Among 12 crystals of four elements, we look for a band gap of 2.045 eV, within 0.200 eV, by computing one candidate at a time with HSE06 in VASP. A preceding relaxation with PBE provides the crystal structures used here.

The candidates and their known mean atomic mass are as follows.

\begin{tabular}{lr}
\hline
candidate & mean atomic mass (u) \\
\hline
Cs2Ag2I3Cl3 (Fmm2) & 97 \\
LuTa2AlSe8 (Cm) & 100 \\
ScAl2GaO6 (R3) & 26 \\
K2LuAgCl6 (Fm-3m) & 57 \\
LiLaTi2O6 (I-42m) & 34 \\
Al4SbAs2P (Pm) & 51 \\
Al2Cu2TeSe3 (C2) & 68 \\
Sc8AlGaN10 (P-1) & 30 \\
CaZr2SnO6 (P4/mmm) & 44 \\
MgCdGe2As4 (I-4) & 73 \\
Cs2InCuBr6 (Fm-3m) & 92 \\
ZnCdSnO4 (Pmc2\_1) & 51 \\
\hline
\end{tabular}

The choice of candidates follows a trend seen in earlier results for crystals of four elements. In these, a higher mean atomic mass usually comes with a smaller band gap.

The search begins with CaZr2SnO6, which yields 3.745 eV. This is too high, so we turn to a crystal with a higher mean atomic mass: Al2Cu2TeSe3, with a mean atomic mass of 68 u, gives 1.959 eV. The crystal thus meets the target of 2.045 eV, and no further candidate is needed.